Calculations with PBEsol in the unnamed code are used to track down the pressure at which the lattice parameter c of ZnIn2Te4 (I-4) comes to 11.9261 Å, allowing a margin of 0.0300 Å. Because runs can only be performed at 0, 1.5, 3 and 6 GPa, the question comes down to choosing among these settings.

A first calculation at 0 GPa yields 12.3061 Å. So far the result is too high. Physics offers a guide here: pressure usually shortens the lattice parameters. Following that hint, the next run uses 3 GPa and yields 11.9297 Å. This result is close enough to the target of 11.9261 Å, and the search stops.